# Finding the biaxial strain in the (001) plane that gives HgTe (zinc blende) a target density

The question is at which biaxial strain in the (001) plane the density of HgTe (zinc blende) reaches 7.74 g/cm³, within 0.01 g/cm³. I approached it with r2SCAN calculations in VASP 6.6.1. No settings other than -4.5, -3, -1.5 and 0 % can be used for the runs.

At 0 %, the calculation gives 7.66 g/cm³.

At this point the result is too low. It is known that stretching a crystal usually lowers its density, so the search moves to -1.5 %. This gives 7.73 g/cm³.

With the result inside the tolerance, the search stops at this point.